**Setting the strain normal to the plane of FePt (P4/mmm) by adjusting the biaxial strain in the (001) plane**

Target: a strain normal to the plane of 1.6 % for FePt (P4/mmm), within 0.2 %. The biaxial strain in the (001) plane is varied in MEAM runs with LAMMPS 22 Jul 2025. Settings are limited to -1, -0.5, +0.5 and +1 %.

The search starts at −0.5 %, which gives 0.8 %. The value so far is too low. Since a crystal that is stretched in a plane usually gets thinner across it, the next run uses −1 %, which gives 1.6 %. This is within tolerance of the target, so the search ends.